We search for the biaxial strain in the (001) plane at which the strain normal to the plane of Ba2HfTiO6 (Pmm2) equals -1.69 % within 0.20 %, using PET-OMat-S in UPET. Runs can only be done at -2.4, -1.2, +1.2 and +2.4 %. Nothing in between is available.

The first run, at -2.4 %, gives 2.33 %. We know that a crystal that is stretched in a plane usually gets thinner across it. With the value so far too high, the next setting to try is -1.2 %. It gives 1.00 %. From a linear estimate through the last two points, the target lies near +1.2 %. The closest available setting, +1.2 %, yields -0.88 %. Joining the last two results by a straight line gives about +2.2 % for the target. At +2.4 %, the nearest setting, the result is -1.67 %. This lies within the tolerance, and the search ends.